**Choosing the biaxial strain in the (001) plane that gives ZrHfTa2NbC5 (Imm2) a wanted density**

At which biaxial strain in the (001) plane does the density of ZrHfTa2NbC5 (Imm2) come to 11.827 g/cm³, within 0.050 g/cm³? This is answered with calculations in VASP, using PBEsol. The available settings are limited to -3, -1.5, 0, +1.5 and +3 %.

A first calculation at 0 % yields 11.313 g/cm³. The last value was too low. It is known that stretching a crystal usually lowers its density. We therefore try −1.5 %. With this setting the result is 11.557 g/cm³. The last two runs define a straight line. That line meets the target at about −3.2 %. The next run is at the nearest available setting, −3 %, and gives 11.806 g/cm³. The result lies within the tolerance. The search took three runs in total.